Here's a search through 15 crystals that contain strontium for a formation energy of -0.61 eV/atom (tolerance 0.10 eV/atom). Each formation energy is a MACE-MPA-0 calculation in MACE, done one candidate at a time.

These are the volume per atom values from earlier calculations, one per candidate:

| candidate | volume per atom (Å³) |
|---|---|
| BaSrO4 (Cmmm) | 16.2 |
| Sr3ZrRuSnO9 (P3m1) | 13.8 |
| Sr4HfTiNb2O12 (I4/mmm) | 13.4 |
| BaSrHfTiO6 (Cm) | 13.6 |
| SrPbO3 (cubic perovskite) | 15.8 |
| Sr3NbGaO7 (I4mm) | 14.3 |
| Ba4SrO5 (I4/m) | 21.0 |
| Sr2InAgO4 (P4/mmm) | 18.5 |
| SrAl4 (I4/mmm) | 22.1 |
| Sr3Sb4 (Fdd2) | 35.1 |
| BaSr3Hg2Bi4 (Cm) | 37.9 |
| SrEuAl6Ru4 (P6/mmm) | 18.2 |
| SrSnSe3 (P6_3mc) | 29.7 |
| SrCaPb2S6 (I-42m) | 28.1 |
| SrCaFe4As4 (Cmmm) | 17.4 |

For crystals that contain strontium, earlier results suggest that those with a larger volume per atom mostly have a higher formation energy too. That helps narrow down which candidate to try. First up: BaSrO4, with a formation energy of -2.02 eV/atom. The value falls short, so the search moves to a larger volume per atom. SrCaPb2S6, with 28.1 Å³, comes out at -0.83 eV/atom. Going by a straight line through the last two results, the target sits at roughly 30.3 Å³ in volume per atom. Next is SrSnSe3 (29.7 Å³), the closest match left, at -0.86 eV/atom. SrSnSe3 went in the opposite direction to what the volume per atom suggested, so the volume per atom is only a rough guide. Since the result is below the target, I picked a crystal with a larger volume per atom, Sr3Sb4 with 35.1 Å³, and got -0.81 eV/atom. That's below the target. Next is BaSr3Hg2Bi4, whose volume per atom is larger at 37.9 Å³, and it gives -0.67 eV/atom. It's within the tolerance, so this is the one. Total: five runs.